The question is at which biaxial strain in the (001) plane the volume per atom of TaAlSiGeO8 (I-4m2) comes to 10.26 Å³, within 0.01 Å³. The runs use PET-OMat-S in UPET 0.3.1. Calculations can be done at -0.5, 0, +0.5 and +1 % and at no other setting.

Run 1 is at 0 %. It gives 10.33 Å³.
The value so far is too high. Since stretching a crystal usually gives it more volume, the next setting is -0.5 %. It gives 10.26 Å³.
This lies within the tolerance. The search is complete after two runs.